Goal: among 9 crystals that contain antimony, find one whose minimum direct gap is 1.824 eV, allowing 0.070 eV either way. We run LDA in GPAW 26.7.0 for one candidate at a time. For each candidate, the volume per atom is already known from earlier calculations:

| candidate | volume per atom (Å³) |
|---|---|
| HfIrSb (half-Heusler) | 19.995 |
| In4SbP3 (I-42m) | 26.566 |
| InAlSb2 (P3m1) | 30.630 |
| NaSbO3 (R3c) | 11.081 |
| ZrIrSb (half-Heusler) | 20.205 |
| TiCoSb (half-Heusler) | 15.923 |
| AlIn2Sb3 (P3m1) | 31.551 |
| Sr2InSbO6 (P4/mmm) | 13.153 |
| TiIrSb (half-Heusler) | 18.497 |

To choose among the candidates, we lean on earlier results for crystals that contain antimony. In those, a larger volume per atom mostly came with a smaller minimum direct gap.

First up is AlIn2Sb3, with a minimum direct gap of 0.222 eV. That is too low. The next candidate, TiCoSb, has a smaller volume per atom (15.923 Å³) and gives 1.866 eV. This is close enough to the target of 1.824 eV, so the search ends with this crystal after two runs.